**Crystals of three elements: crystal with a given density**

Target: a density of 1.883 g/cm³ within 0.200 g/cm³. Candidates: 12 crystals of three elements. Calculations: PBE, VASP, one at a time. Candidates and their known mean atomic mass:

```
candidate	structure	mean atomic mass (u)
LaYO	P-6m2	81.27
TiAl2N3	P3m1	23.98
ZnBe2Se3	P-4m2	53.39
LaNb2N2	P-3m1	70.55
Ga4SbP3	P-43m	61.70
GeSb4Te4	P-3m1	118.90
NbInS3	cubic perovskite	60.78
Al3B2Sb	P4/mmm	37.39
YNbN3	P4/mbm	44.77
In5Sb2As3	P2	104.24
Mg3ZnS4	P-43m	33.32
Na3LiB5	P-62m	14.44
```

In earlier results for crystals of three elements, the density is mostly higher where the mean atomic mass is higher. This is used to select among the candidates.

First, TiAl2N3. Result: 3.551 g/cm³. The result exceeds the target. Next: Na3LiB5, whose mean atomic mass is lower (14.44 u). Result: 1.849 g/cm³. This crystal is the one sought, and the search ends.